Here's the question. At what biaxial strain in the (0001) plane does the density of WS2 (P6_3/mmc) reach 8.38 g/cm³, within 0.04 g/cm³? We answer it with PET-OMAD-S+D3(BJ) calculations in UPET. The choices are -1.5, 0, +1.5 and +3 %. Those are the only settings we can run.

The first run is at 0 %, and it gives 8.30 g/cm³.

The last value was too low. We know stretching a crystal usually lowers its density. That tells us the side to search. -1.5 % is next, and it gives 8.51 g/cm³. No setting hits the target. 8.38 g/cm³ falls between the results of -1.5 % and 0 %, which are neighbours. Both miss the tolerance. 0 % comes closest, at 8.30 g/cm³. Drawing a line between them, we would hit the target near -0.6 %.